Among 12 crystals of space group Amm2, we want the one that reaches an effective electron mass of 0.75 mₑ, within 0.03 mₑ. We compute the effective electron mass with PBE in GPAW, one crystal after another.

Earlier calculations already give the minimum direct gap of each candidate, so we list them here.

```
candidate  minimum direct gap (eV)
Zr3GeO8                        2.5
KTi2BiO6                       3.0
NaZr2BiO6                      3.8
MgCd3Te4                       1.0
MgCd3Se4                       0.9
TaPb2BiO6                      2.0
Ag4SeS                         0.7
Ta3NbO10                       2.7
ZrHf2GeO8                      2.5
MgCd3S4                        1.5
Zr2HfSnO8                      2.8
BaZr2PbO6                      3.8
```

Here the minimum direct gap helps us. For crystals of space group Amm2, earlier results show that a larger minimum direct gap mostly means a larger effective electron mass, so we pick candidates accordingly. Our first calculation, for MgCd3S4, gives an effective electron mass of 0.16 mₑ. That is too low, so we pick a crystal with a larger minimum direct gap: Zr3GeO8, at 2.5 eV, which gives 0.75 mₑ. This crystal fits 0.75 mₑ, and the search ends here after two runs.